## Setting the pressure of CdSe (wurtzite): a search over isotropic strain

CdSe (wurtzite): the isotropic strain is sought at which the pressure equals 2.9 GPa within 0.2 GPa. Runs use PBE in the unnamed plane-wave code. Runs are available only at -3, -2.4, -1.8, -1.2 and -0.6 %.

Run 1 at -1.2 % yields 1.8 GPa. The last result was too low. Given that compressing the lattice raises the pressure, -2.4 % is chosen next. It yields 3.9 GPa.

From a straight line through the two latest results, the target is expected near -1.83 %. At -1.8 %, the nearest setting available, the result is 2.8 GPa. This meets the target of 2.9 GPa within tolerance, so no further runs are needed.